**Screening of crystals that contain niobium for a target formation energy**

The task is to identify which of 10 crystals that contain niobium has a formation energy of −2.6154 eV/atom within 0.0900 eV/atom. Candidates are calculated one after another with PBE+D3(BJ), using VASP. The following table lists the mean nearest-neighbour distance of the candidates as determined in earlier calculations.

\begin{tabular}{lrr}
\hline
candidate & structure & mean nearest-neighbour distance (Å) \\
\hline
NbSnTe2Se2 & P2/m & 2.686 \\
NbSbF8 & C2/m & 1.979 \\
TaNbW2Se7S & Pm & 2.530 \\
NbSbAs2Cl2 & P-6m2 & 2.753 \\
Ca3NbAsO7 & I4mm & 2.046 \\
TaNbPdSe6 & Cm & 2.531 \\
NbW2SeS5 & Cm & 2.423 \\
NbW3Se3S5 & Cm & 2.445 \\
NbGaP2I2 & P2/m & 2.563 \\
NbPt2Te6 & C2/m & 2.721 \\
\hline
\end{tabular}

Candidates were chosen with reference to earlier results for crystals that contain niobium, which show that a larger mean nearest-neighbour distance mostly goes with a higher formation energy.

Starting with NbW2SeS5, a value of −0.9625 eV/atom is obtained. As the value exceeds the target, a candidate with a smaller mean nearest-neighbour distance is chosen, namely NbSbF8 (1.979 Å), which yields −2.5791 eV/atom. This crystal is thus the one sought, and no further candidates were calculated. In total, two runs were made.